### Ta3VO10 (Pm): setting the band gap by means of biaxial strain in the (001) plane

The aim is to find the biaxial strain in the (001) plane at which the band gap of Ta3VO10 (Pm) reaches 1.464 eV, within 0.004 eV. This is determined by calculations with PBEsol in Quantum ESPRESSO. The set of admissible settings is restricted to -1.6, -0.8, 0 and +1.6 %.

At -0.8 %, the starting point, the calculation returns 1.505 eV. The value exceeds the target, but one run alone does not indicate the direction of change. A second calculation at -1.6 % gives 1.559 eV.

Fitting a straight line to the two most recent runs gives an estimate of about -0.19 %. The nearest setting that can be used is 0 %, where the result is 1.466 eV. This result is within the tolerance, and the search ends after three runs.

The table below lists each of the runs described above in the sequence in which they were carried out.

| strain (%) | band gap (eV) |
|---|---|
| -0.8 | 1.505 |
| -1.6 | 1.559 |
| 0 | 1.466 |